We look for the strain along [110] under uniaxial stress that gives CdSiP2 (I-42d) a minimum direct gap of 1.243 eV, within 0.004 eV. Each run is a PBEsol calculation in the unnamed plane-wave code. Runs were possible at a fixed set of settings only. These were -2.4, -1.6, -0.8 and 0 %.

We start at −0.8 %. The result is 1.277 eV. That is too high. One run does not show which way to go, so we try −1.6 %. It gives 1.306 eV.

A linear estimate puts the target at roughly +0.14 %. We try 0 %, the nearest setting, and get 1.240 eV. The target is reached at 0 %, where the result is 1.240 eV.